We search 11 films that contain zinc for a crystal whose ionisation energy is 6.22 eV to within 0.09 eV. Each candidate is calculated separately with r2SCAN, using the unnamed code. The table below gives the band gap for each candidate, taken from earlier calculations.

```
candidate	crystal structure	film	band gap (eV)
Zn4TeSe2S(100)	I-42m	5.7 Å	2.539
Li5Zn7Ag2P7(110)	–	14 Å, Ag at the surface	1.027
MgZn2N2(10-11)	P-3m1	12.8 Å	0.604
Mg2ZnCdSe4(100)	I-42m	14.8 Å	0.882
Mg3Zn2O5(010)	Immm	6.4 Å	3.018
MgZn4Te5(11-20)	R3m	6.5 Å	2.054
ZnHgTeSe(11-20)	P3m1	8.5 Å	1.524
Sr2ZnCu2S2O2(100)	I4/mmm	6.0 Å	0.655
MgZn4O5(110)	I4/mmm	8.5 Å	1.700
Zn2GaNO2(100)	Cmc2_1	14.4 Å	1.758
ZnSe(11-20)	wurtzite	6.0 Å	2.807
```

The choice is guided by earlier results for films that contain zinc, in which a larger band gap mostly goes with a higher ionisation energy.

The first candidate is ZnHgTeSe(11-20), and its ionisation energy comes out as 5.48 eV. This is too low, so we move to a crystal with a larger band gap: MgZn4Te5(11-20), with 2.054 eV. It gives 5.54 eV. Because the last result is too low, the next choice is ZnSe(11-20), a crystal with a larger band gap (2.807 eV). It gives 6.18 eV. With this result inside the tolerance, the search stops here, after three runs.